Locating a crystal with a given elastic constant C44 among crystals that contain calcium

An elastic constant C44 of 35.91 GPa is wanted, within 3.00 GPa. The candidates are 9 crystals that contain calcium. Each is calculated in turn, with SevenNet-0 in SevenNet.

Earlier work provides volume per atom for each candidate, as listed in the following table.

```
candidate,volume per atom (Å³)
CaMnS2 (R3m),26.565
Ca2VMnO6 (P4/mmm),11.347
SrCaGe2O6 (P4/mmm),11.194
Ca3SnSe (Pm-3m),31.857
BaCaSn2O6 (P4/mmm),14.050
CaSb2O6 (Fm-3m),13.598
Ca6GeSnO2 (P4/mmm),21.951
Ca4OF6 (P4_2/nmc),14.934
Ca2MnFeSi2 (P-4m2),19.494
```

For crystals that contain calcium, earlier results indicate that a larger volume per atom mostly goes with a lower elastic constant C44. The candidates are chosen with this in mind.

The first choice is CaMnS2, with a result of 9.92 GPa. This is too low. So a crystal with a smaller volume per atom is taken next: Ca6GeSnO2, with 21.951 Å³. It gives 33.94 GPa. This is the crystal that was looked for, and the search ends.